# Screening crystals that contain oxygen by band gap

Among 11 crystals that contain oxygen, which one has a band gap of 3.48 eV, to within 0.20 eV? Each candidate is calculated in turn with evGW0@PBEsol, using VASP. Each crystal structure was first relaxed with HSE06, and the calculations were then performed on the relaxed structures.

The table below lists the mean atomic mass of each candidate, which is already known.

```
candidate,structure,mean atomic mass (u)
LaAlAu2O4,C2/m,78.0
GaCuO2,R-3m,41.3
Li8GeSnO8,Amm2,20.8
Ba2TaBiO6,C2/m,76.1
La2MgHfO6,R-3,57.7
Ba2TiSnO6,P4mm,53.7
Na2CO3,P6_3/mmc,17.7
NaLi3C2O6,P-3m1,13.7
Li8TiSnO8,Amm2,19.4
WO3,P6/mmm,58.0
La2MgGeO6,R-3,47.1
```

To guide the choice, we rely on earlier results for crystals that contain oxygen: where the mean atomic mass is higher, the band gap is mostly smaller.

First, La2MgHfO6 is calculated, giving a band gap of 8.18 eV.

The value lies above the target, and the next choice is therefore LaAlAu2O4, with a higher mean atomic mass of 78.0 u. Its result is 2.28 eV.

A linear estimate from the last two results suggests a mean atomic mass of about 73.9 u. Among those left, Ba2TaBiO6 is nearest, with 76.1 u. Its result is 3.61 eV.

The target of 3.48 eV is met within the tolerance, so this is the crystal we wanted.